**Finding the biaxial strain in the (100) plane at which W5Mo2 (Fmmm) reaches a set mean nearest-neighbour distance**

Goal: a mean nearest-neighbour distance of 2.7454 Å for W5Mo2 (Fmmm), within 0.0010 Å, by adjusting the biaxial strain in the (100) plane. All runs use EAM in LAMMPS. Only the following settings can be used for a run: 0, +0.75, +1.5 and +2.25 %.

I start at 0 %, which gives 2.7372 Å.

So far the result has been too low. Stretching a crystal usually moves its atoms apart, which is why I chose +0.75 % for the next run. The result was 2.7458 Å. That is within the tolerance, so the search stops here.